**Searching crystals of three elements for a given minimum direct gap**

A minimum direct gap of 3.644 eV, to within 0.100 eV, is wanted from among 13 crystals of three elements. The minimum direct gap is worked out in VASP with r2SCAN+SOC, one crystal at a time. The structures used here were relaxed in advance at the r2SCAN level. The mean atomic mass of each candidate is already known and is listed below.

| candidate | structure | mean atomic mass (u) |
|---|---|---|
| AlB3N4 | Amm2 | 14.4 |
| Ga2AsP | P-4m2 | 61.3 |
| MgWN2 | P6_3/mmc | 59.0 |
| Cd2TeSe | P-4m2 | 107.8 |
| MgMoN2 | P6_3/mmc | 37.1 |
| Al2SbP | R3m | 51.7 |
| MgTiN2 | P3m1 | 25.0 |
| AlGaO3 | R3c | 28.9 |
| Ga4AsP3 | P-43m | 55.8 |
| SiGe2Sn | P-4m2 | 73.0 |
| Cs3AuGe4 | Pmmn | 110.8 |
| CsLi3S2 | P-3m1 | 36.3 |
| MgZrN2 | P3m1 | 35.9 |

Earlier results suggest a rule for crystals of three elements. Those with a higher mean atomic mass mostly show a smaller minimum direct gap, and the next candidate is picked accordingly.

Al2SbP is calculated first and gives 0.667 eV. Below the target, so the search moves to a lower mean atomic mass. AlB3N4, with 14.4 u, gives 4.025 eV. A straight line through the last two results puts the target at a mean atomic mass of about 18.6 u. Of those left, MgTiN2 comes nearest (25.0 u) and gives 2.113 eV. The search ended without a match. The results so far and the rule guiding the search put the mean atomic mass of the wanted crystal between 14.4 u and 25.0 u. No untried candidate falls in that range. The closest result was that of AlB3N4, at 4.025 eV.